Selection among crystals that contain strontium by shear modulus

Among 10 crystals that contain strontium, one with a shear modulus of 12.6 GPa, within 3.0 GPa, is sought. Calculations use SevenNet-l3i5 in SevenNet 0.13.0, one candidate per run.

For each candidate, formation energy is already available from earlier calculations:

```
candidate,structure,formation energy (eV/atom)
Sr4InAuN2,Amm2,-0.5838
BaSrNF,R3m,-1.8265
Sr4Li4Al3Sn,P3m1,-0.1833
Sr5Ca3,I4/mmm,0.0143
BaSrCuO3,Imm2,-2.0001
Sr2HfSnN4,C2/m,-0.8531
Sr2HfRuO6,C2/m,-2.5835
SrCaZr2O6,Imm2,-3.2289
BaSrZrTiO6,Pmm2,-3.1614
Ba3SrZr4O12,Pm,-3.2264
```

The choice of candidate follows a trend seen in earlier results for crystals that contain strontium. There, a higher formation energy mostly comes with a lower shear modulus.

The first candidate is Sr4InAuN2, with a shear modulus of 19.1 GPa. The last value is too high. Moving to a higher formation energy, the next candidate is Sr4Li4Al3Sn, with -0.1833 eV/atom. It gives 12.9 GPa. This crystal is the one sought. The search is complete.